## Setting the density of Si (diamond) by share of Si replaced by Sn

Task: find the share of Si replaced by Sn at which the density of Si (diamond) reaches 4.94 g/cm³, within 0.10 g/cm³. Calculations use PBE in VASP. The calculations cover 0, 37.5, 62.5, 75 and 100 %. No other settings are available.

The first run is at 0 %. It gives 2.28 g/cm³. Run one was made at an extreme setting and came out too low. That leaves settings on one side only. 62.5 % is next, with a result of 4.69 g/cm³. Right direction, too small a step. We go on to 75 %. Result: 4.96 g/cm³. The target was 4.94 g/cm³. This result is within the tolerance, so the search stops.